Minimum direct gap as a selection criterion for crystals of space group Pnma

Among 10 crystals of space group Pnma, one is sought whose minimum direct gap lies within 0.100 eV of 1.792 eV. The minimum direct gap is obtained candidate by candidate from r2SCAN+D3(BJ) calculations in VASP.

The table below lists the formation energy for each candidate, taken from earlier calculations.

```
candidate  formation energy (eV/atom)
Sb2Se3                         -0.292
MgGeO3                         -2.364
HgO                            -0.407
Sb2Te3                         -0.099
Se2C                            0.661
HgSe                           -0.203
Sb2S3                          -0.376
SbSI                           -0.531
BiSCl                          -0.841
CO2                            -1.350
```

The choice is guided by earlier results for crystals of space group Pnma, in which a higher formation energy is mostly accompanied by a smaller minimum direct gap.

The first calculation, for SbSI, yields 2.013 eV.

The result exceeds the target. The next candidate is therefore Sb2S3, whose formation energy is higher at -0.376 eV/atom, and it yields 1.589 eV.

With the result below the target, HgO follows, having a formation energy of -0.407 eV/atom, which is lower. Its result is 1.819 eV.

The result falls within the tolerance of the target, so this is the crystal being sought.